Calculations with HSE06@PBE in GPAW are used to find at which share of As replaced by P the band gap of AlGa3In2As6 (C2) comes to 2.118 eV, within 0.070 eV. Structural relaxation preceded these calculations and was done with PBE. Runs could be performed at 0, 16.7, 50, 83.3 and 100 % and at no other settings.

Starting at 83.3 %, the value obtained is 1.868 eV. With the result too low and no direction yet known, a second run is made at 16.7 %, giving 0.981 eV. On the opposite side, at 100 %, the value becomes 2.116 eV, the previous step having gone the wrong way. The result falls within the tolerance, which concluded the search.